Calculations with PBE, run in SIESTA, are used to find the biaxial strain in the (0001) plane that brings the mean nearest-neighbour distance of GaN (wurtzite) to 1.987 Å, allowing 0.001 Å either way. Any answer has to come from a short list, since runs are available at -1.5, -0.75, 0, +0.75 and +1.5 % and nowhere in between.

A first calculation at −0.75 % comes out at 1.965 Å. At this point the value is too low. It is well established that stretching a crystal usually moves its atoms apart, so +0.75 % is the sensible next step. It gives 1.984 Å.

That moved in the right direction but fell short, so we go further, to +1.5 %, and get 1.987 Å. This falls within the tolerance of the target, and the search ends after three runs.